This section looks for a crystal among 13 crystals of two elements whose volume per atom is 11.23 Å³, give or take 0.90 Å³. Candidates are calculated one by one with revPBE+D3(BJ) in the unnamed plane-wave code.

Each candidate's mean atomic mass is known in advance, as the following table shows.

<table>
<tr><th>candidate</th><th>structure</th><th>mean atomic mass (u)</th></tr>
<tr><td>CuI</td><td>zinc blende</td><td>95.22</td></tr>
<tr><td>TiNi</td><td>CsCl type</td><td>53.28</td></tr>
<tr><td>NiPt</td><td>P4/mmm</td><td>126.89</td></tr>
<tr><td>HgSe</td><td>zinc blende</td><td>139.78</td></tr>
<tr><td>RbBr</td><td>rock salt</td><td>82.69</td></tr>
<tr><td>ZnSe</td><td>zinc blende</td><td>72.18</td></tr>
<tr><td>LiO</td><td>CsCl type</td><td>11.47</td></tr>
<tr><td>CO2</td><td>I-42d</td><td>14.67</td></tr>
<tr><td>NaBi</td><td>P4/mmm</td><td>115.98</td></tr>
<tr><td>WC</td><td>rock salt</td><td>97.93</td></tr>
<tr><td>TiO2</td><td>P4_2/mnm</td><td>26.62</td></tr>
<tr><td>PbTe</td><td>CsCl type</td><td>167.40</td></tr>
<tr><td>BP</td><td>zinc blende</td><td>20.89</td></tr>
</table>

Among crystals of two elements, earlier results indicate that the mean atomic mass and the volume per atom tend to rise together. This is used to guide the choice.

The search opens with RbBr, and its volume per atom is 42.02 Å³. That is too high, so we turn to a crystal with a lower mean atomic mass: LiO, whose mean atomic mass is 11.47 u. It gives 7.27 Å³. A straight line through the last two results puts the target at a mean atomic mass of about 19.59 u. Of the remaining candidates, BP (20.89 u) comes closest, and it gives 11.27 Å³. That makes it the crystal the search was after, and it ends after three runs.